Finding the strain along [010] under uniaxial stress that gives In3Ag3SnSb (Pmm2) its wanted volume per atom

This search asks at which strain along [010] under uniaxial stress In3Ag3SnSb (Pmm2) reaches a volume per atom of 23.16 Å³, within 0.01 Å³. The unnamed code with PBEsol supplies the values. Only the settings -2.4, -1.2, 0, +1.2 and +2.4 % are available for a run, and the search stays within them.

A first run at 0 % returns 23.00 Å³.

At this point the value is too low. The next run uses +1.2 %, because stretching a crystal usually gives it more volume, and it gives 23.08 Å³.

Drawing a straight line through the last two results, we expect the target at about +2.4 %. The closest setting we can use is +2.4 %, which yields 23.16 Å³.

This meets the target of 23.16 Å³ within the tolerance, after three runs in total.

The table below lists every run described above, in the order in which we make them.

| strain (%) | volume per atom (Å³) |
|---|---|
| 0 | 23.00 |
| 1.2 | 23.08 |
| 2.4 | 23.16 |